The search covers 12 crystals of three elements. The target is a density of 5.85 g/cm³ with a tolerance of 0.30 g/cm³, and each candidate is calculated singly with PET-OMAD-S in UPET. The mean atomic mass is already known for every candidate. The table below lists it.

| candidate | structure | mean atomic mass (u) |
|---|---|---|
| TiAlW2 | P4/mmm | 110.6 |
| Al5GaP6 | Pm | 32.5 |
| Ga2AsN | R3m | 57.1 |
| ZnPdF6 | R-3 | 35.7 |
| TiZnO3 | R-3 | 32.2 |
| Y2GaN3 | P3m1 | 48.3 |
| AlCuPt | Imma | 95.2 |
| Ba3BiN | Pm-3m | 127.0 |
| ZrHfO4 | Pban | 55.6 |
| Sc3InN4 | Pm-3m | 38.2 |
| ZnBeSe2 | R3m | 58.1 |
| Si2Ge2C | Cm | 42.7 |

In crystals of three elements, the density has mostly increased with the mean atomic mass in earlier results. The search relies on this tendency when choosing candidates.

First, TiZnO3 is examined. Its density is 5.23 g/cm³. Too low a value calls for a higher mean atomic mass. The candidate Sc3InN4, with 38.2 u, is calculated next and gives 5.50 g/cm³. A linear estimate from the last two results places the target near a mean atomic mass of 46.0 u. The closest remaining candidate is Y2GaN3, at 48.3 u. Its result is 5.10 g/cm³. For Y2GaN3, the value moved the wrong way. The mean atomic mass alone does not determine the result. Further candidates are examined. Since the result is too low, a candidate with a higher mean atomic mass is chosen. Ga2AsN has a mean atomic mass of 57.1 u and gives 5.70 g/cm³. This crystal is therefore the one sought, and the search ends.